Suppose we need a crystal with a longitudinal speed of sound of 4.02 km/s, within 0.20 km/s, from a set of 16 crystals that contain oxygen. Calculations with MACE-MPA-0 in MACE are done for one candidate after another. Earlier calculations give the volume per atom for every candidate, as listed in the following table.

| candidate | structure | volume per atom (Å³) |
|---|---|---|
| LaCuPO | R-3m | 17.48 |
| Cd2SnO4 | Imma | 14.55 |
| Zn4CdO5 | Imm2 | 13.21 |
| Ba2HfPbO6 | Fm-3m | 15.58 |
| HfSi2SnO8 | I-4m2 | 10.99 |
| Si2GeSnO8 | Cmm2 | 9.52 |
| TaVO4 | Cmmm | 11.55 |
| YScAl2O6 | P-3m1 | 11.31 |
| ZrSiO4 | I-4m2 | 11.81 |
| Zr2HO3 | Pn-3m | 11.04 |
| Mg2SiGeO6 | C2/m | 8.93 |
| EuGdO2 | R3m | 20.29 |
| NaTiSnBiO6 | R3 | 12.70 |
| TaPO | P2_1/c | 14.40 |
| Mg2ScAl3O8 | R-3m | 10.35 |
| LaYAl2O6 | R3 | 12.04 |

Earlier results for crystals that contain oxygen show that those with a larger volume per atom mostly have a lower longitudinal speed of sound. This guides the choice of the next candidate.

The search opens with Cd2SnO4, whose longitudinal speed of sound is 5.05 km/s. The value lies above the target, so the next candidate should have a larger volume per atom. We choose Ba2HfPbO6 (15.58 Å³) and obtain 5.38 km/s. Here the rule of thumb fails: Ba2HfPbO6 lies further from the target, which shows that the volume per atom is not the only factor. Since the result is too high, we move to LaCuPO, whose volume per atom of 17.48 Å³ is larger. Its result is 5.46 km/s. Contrary to the rule of thumb, LaCuPO takes us further from the target. The volume per atom alone does not decide the outcome. Since the result is too high, we move to EuGdO2, whose volume per atom of 20.29 Å³ is larger. Its result is 4.15 km/s. This is the crystal we wanted, and the search ended after four runs.